## Share of Te replaced by Se as a means of setting the effective hole mass of LiZnPTe4 (I-4)

Calculations with PBEsol, run in GPAW, are used to locate the share of Te replaced by Se at which the effective hole mass of LiZnPTe4 (I-4) comes to 0.64 mₑ, with a tolerance of 0.01 mₑ. Calculations are available at 0, 50, 75 and 100 % and at no other settings.

We begin at 0 %, where the calculation yields 0.48 mₑ.

The first run was placed at one end of the range of settings, and its result came out too low. Only settings on one side are left to try, so the search moves to 75 %, which gives 0.63 mₑ.

With this result inside the tolerance, the search stops here, having taken two runs.